# Searching among crystals of two elements for a given Debye temperature

Among 14 crystals of two elements, we look for one whose Debye temperature is 498.3 K, to within 10.0 K. Each candidate is calculated in turn with MACE-MPA-0, using MACE 0.3.16. For each candidate, the volume per atom is already known from previous calculations, and the table below gathers them.

<table>
<tr><th>candidate</th><th>structure</th><th>volume per atom (Å³)</th></tr>
<tr><td>AlNi</td><td>P4/mmm</td><td>12.0</td></tr>
<tr><td>Ta8C5</td><td>R-3m</td><td>13.0</td></tr>
<tr><td>CoCu5</td><td>C2/m</td><td>11.8</td></tr>
<tr><td>KAs2</td><td>cubic Laves</td><td>24.2</td></tr>
<tr><td>BaCa3</td><td>Fm-3m</td><td>46.4</td></tr>
<tr><td>Ge3Pb</td><td>P-6m2</td><td>27.8</td></tr>
<tr><td>MgS</td><td>zinc blende</td><td>23.2</td></tr>
<tr><td>Si7Ge3</td><td>R3m</td><td>21.2</td></tr>
<tr><td>Co4Pd</td><td>I4/mmm</td><td>11.9</td></tr>
<tr><td>LaBi2</td><td>Cmmm</td><td>32.8</td></tr>
<tr><td>WMo</td><td>Cmmm</td><td>15.8</td></tr>
<tr><td>VCo3</td><td>I4/mmm</td><td>11.1</td></tr>
<tr><td>Y2O3</td><td>Pnma</td><td>13.2</td></tr>
<tr><td>Pd2Pt3</td><td>C2/m</td><td>15.5</td></tr>
</table>

Among crystals of two elements, a larger volume per atom has mostly gone together with a lower Debye temperature in earlier results, and the search makes use of this.

1. First we calculate Ta8C5, which gives 378.0 K.
2. Since the value is too low, the next candidate is VCo3, with a smaller volume per atom of 11.1 Å³. Its result is 524.9 K.
3. The result lies above the target. We therefore turn to a crystal with a larger volume per atom, namely AlNi (12.0 Å³), and obtain 500.5 K.

The result meets the target of 498.3 K within the tolerance, and this crystal is the one sought.